For Zr3PbO4F6 (Fm-3m), the volume per atom depends on the pressure. Runs with PBEsol in Quantum ESPRESSO are used to find where it equals 11.275 Å³, within 0.040 Å³. Runs are possible at 0, 4, 8, 12 and 16 GPa and at no other setting.

The first run, at 0 GPa, gives 11.548 Å³. At this stage the value is too high. Because pressure lowers the volume per atom, the search moves to 8 GPa. The result is 11.070 Å³. The last two runs define a straight line. It meets the target at roughly 4.6 GPa, so the next run is at 4 GPa. The value is 11.295 Å³. The tolerance is satisfied. The search therefore ends.